To find which of 11 crystals that contain tantalum has a maximum zone-centre phonon frequency without LO shift of 167 cm⁻¹ within 10 cm⁻¹, I calculated the candidates one by one with r2SCAN in GPAW. For reference, the candidates and their mean nearest-neighbour distance, known from earlier calculations, are:

| candidate | structure | mean nearest-neighbour distance (Å) |
|---|---|---|
| TaAg | P4/nmm | 2.80 |
| TaV2 | cubic Laves | 2.66 |
| TaIr3 | Cu3Au type | 2.76 |
| TaCu3Te4 | P-43m | 2.61 |
| TaCu3Se4 | P-43m | 2.45 |
| TaP | rock salt | 2.52 |
| TaC | rock salt | 2.23 |
| TaCr | Cmmm | 2.60 |
| TaGa | Cmmm | 2.76 |
| TaNbC2 | P4/mmm | 2.23 |
| TaAs | I4_1md | 2.61 |

For crystals that contain tantalum, earlier calculations show that the maximum zone-centre phonon frequency without LO shift mostly falls as the mean nearest-neighbour distance rises: a larger mean nearest-neighbour distance usually comes with a lower maximum zone-centre phonon frequency without LO shift. This guided my choice.

The first candidate is TaV2, whose maximum zone-centre phonon frequency without LO shift comes out as 353 cm⁻¹. Since the result exceeds the target, the next candidate has a larger mean nearest-neighbour distance. I took TaAg (2.80 Å) and obtained 161 cm⁻¹. With this result, the crystal meets the target value 167 cm⁻¹, and no further candidates were needed.